# Finding the strain along [1-100] under uniaxial stress at which GaAlAs2 (R3m) reaches a target uniaxial stress

Calculations with GFN1-xTB in tblite are used to determine the strain along [1-100] under uniaxial stress at which the uniaxial stress of GaAlAs2 (R3m) equals -2.3 GPa, within a tolerance of 0.2 GPa. Only the settings -3, -1.5, +1.5 and +3 % can be used in the calculations.

At +3 %, the calculation yields 2.3 GPa. The value obtained so far is too high. Since more stretching needs more tensile stress, the next run uses -1.5 %, which gives -1.2 GPa.

According to a straight line through the last two points, the target lies at roughly -2.9 %. At -3 %, the nearest available setting, the value is -2.4 GPa. This agrees with the target of -2.3 GPa within the tolerance, which concludes the search after three runs.